I want to know at what strain along [0001] under uniaxial stress the density of AlNiCu2 (R-3m) comes to 7.05 g/cm³, within 0.01 g/cm³, and I determine this from MACE-MPA-0 calculations run in MACE 0.3.16. Only the following settings can be run: 0, +0.75, +1.5 and +2.25 %.

Starting point: +1.5 %, with a result of 7.03 g/cm³.

The value so far is too low. Since stretching a crystal usually lowers its density, I moved to 0 %, which gave 7.08 g/cm³.

From the last two runs, a linear estimate points to about +0.90 %, so I chose +0.75 % as the nearest available setting. It gives 7.06 g/cm³.

That is within tolerance, so I stopped there.

Below is a summary of each run mentioned so far, kept in the order they were made.

| strain (%) | density (g/cm³) |
|---|---|
| 1.5 | 7.03 |
| 0 | 7.08 |
| 0.75 | 7.06 |